To find the strain along [1-100] under uniaxial stress at which SiC (P-6m2) has a minimum direct gap of 2.447 eV (within 0.008 eV), I did a series of LAK runs with VASP 6.6.1. The structures had already been relaxed with r2SCAN+rVV10 before any of these calculations. I should mention that I'm limited to -2, -1, 0, +1 and +2 %, and runs at any other setting aren't possible.

Starting at -1 %, I obtained 2.468 eV.

Since the result is above the target and one run says nothing about the direction, I ran a second calculation at 0 %, which came to 2.430 eV.

So the search ends without a match. The target, 2.447 eV, falls between the results for the neighbouring settings -1 % and 0 %, and neither is within the tolerance. The closest result is 2.430 eV, for 0 %. On a straight line between the two, the target would be met at about -0.4 %.